Objective: a substitution energy of 3.67 eV ± 0.10 eV among 10 sulfur-doped crystals that contain chlorine. Method: r2SCAN in VASP, one candidate per run.

Starting point: change in volume per atom per candidate, from earlier calculations.

| candidate | crystal structure | defect | change in volume (%) |
|---|---|---|---|
| KFeCl4 | P2_1/c | S-doped, cell of 24 atoms | -0.716 |
| K3BaSe2Cl | P4/mmm | S-doped, cell of 28 atoms | -0.039 |
| CuCl | zinc blende | S-doped, cell of 32 atoms | -0.150 |
| SrCl2 | fluorite | S-doped, cell of 24 atoms | 0.390 |
| MnH4Cl2O2 | C2/m | S-doped, cell of 36 atoms | -1.715 |
| Y2PCl3 | P4/mmm | S-doped, cell of 24 atoms | -0.725 |
| CsCl | rock salt | S-doped, cell of 32 atoms | 0.333 |
| Ca2AsCl | P3m1 | S-doped, cell of 36 atoms | -0.637 |
| Ca3AsCl3 | Pm-3m | S-doped, cell of 28 atoms | -0.014 |
| CdHClO | P6_3mc | S-doped, cell of 32 atoms | 0.289 |

In earlier results for sulfur-doped crystals that contain chlorine, changes in volume per atom and substitution energies mostly moved in the same direction: a larger change in volume per atom, a higher substitution energy. This trend guides the selection here.

1. The first candidate is S-doped CdHClO. Its substitution energy comes out as 2.96 eV.
2. This is too low, so a crystal with a larger change in volume per atom is next: S-doped SrCl2, with 0.390 %. It gives 3.65 eV.

The value agrees with 3.67 eV within tolerance, which identifies this crystal as the one being searched for.